A target mean nearest-neighbour distance among crystals that contain calcium

Which of 12 crystals that contain calcium has a mean nearest-neighbour distance of 2.094 Å, within 0.050 Å? We calculate the mean nearest-neighbour distance one candidate at a time with MACE-MPA-0 in MACE 0.3.16.

The table below gives the known mean atomic mass of every candidate.

```
candidate              mean atomic mass (u)
CaCl2 (fluorite)                       37.0
Ca2ZrHfO6 (R3m)                        44.6
CaCd (CsCl type)                       76.2
Ca2ZrSnO6 (Pmm2)                       38.6
CaTe (P6_3/mmc)                        83.8
CaLiNiP2 (I-4m2)                       33.5
CaCuSO (Pmmm)                          37.9
CaMgHf2P4 (P4/mmm)                     68.2
CaLiBi (half-Heusler)                  85.3
CaSn3 (Cu3Au type)                     99.1
CaI2 (rutile)                          98.0
Ca4BiAsO (I4mm)                        65.7
```

We choose candidates with one rule in mind: in earlier results for crystals that contain calcium, those with a higher mean atomic mass mostly had a larger mean nearest-neighbour distance. The first candidate is CaI2, with a mean nearest-neighbour distance of 3.143 Å. The last value is too high. A lower mean atomic mass points to Ca2ZrHfO6, at 44.6 u, which gives 2.099 Å. This is the crystal we were looking for, so the search ends here.